**Candidate search for a given effective electron mass among crystals of space group P3_121 that contain oxygen**

11 crystals of space group P3_121 that contain oxygen are candidates. Goal: effective electron mass 0.383 mₑ within 0.030 mₑ. The effective electron mass of each is computed in turn with r2SCAN in VASP 6.6.1.

For each candidate, the minimum direct gap is already available from earlier calculations. Values are listed below.

```
candidate  minimum direct gap (eV)
InNO4                          2.8
InPO4                          3.9
TiO2                           4.0
In2O3                          0.9
AlAsO4                         5.0
AlSbO4                         3.5
AlPO4                          6.6
BSbO4                          3.1
InSbO4                         2.4
InAsO4                         3.2
B2O3                           7.6
```

Among crystals of space group P3_121 that contain oxygen, a larger minimum direct gap mostly goes with a larger effective electron mass, according to earlier results. The search uses this.

Candidate 1, InNO4: effective electron mass 0.331 mₑ.

Below target. InAsO4, whose minimum direct gap is larger at 3.2 eV, gives 0.382 mₑ.

This crystal satisfies the search for 0.383 mₑ. Total: two runs.